For 12 crystals of space group Pnma, the question is which one reaches a density of 10.421 g/cm³ within 0.300 g/cm³. One candidate after another is calculated with LDA, using GPAW 26.7.0. Known values of the mean atomic mass for all candidates appear in the table below.

| candidate | mean atomic mass (u) |
|---|---|
| BaBr2 | 99 |
| NbPtSi | 105 |
| BaCl2 | 69 |
| TiSi | 38 |
| NiB | 35 |
| ZrSi | 60 |
| HfPtSi | 134 |
| BaI2 | 130 |
| MgH2 | 9 |
| TiB | 29 |
| BiSeBr | 123 |
| HfRuSi | 103 |

Previous results show a trend within crystals of space group Pnma: a higher mean atomic mass mostly goes with a higher density. The search uses this to choose.

The search starts with NbPtSi, whose density is found to be 11.902 g/cm³. The value is above the target. Moving to a lower mean atomic mass, the search turns to BaBr2 (99 u), which gives 5.220 g/cm³. Because the last result is too low, HfRuSi is chosen next for its higher mean atomic mass, 103 u. It yields 11.201 g/cm³. The search ended without a match. Based on the results gathered and the rule that guided the search, the wanted crystal was expected to have a mean atomic mass between 99 u and 103 u, yet none of the untried candidates fell within that range. The closest result was that of HfRuSi, at 11.201 g/cm³.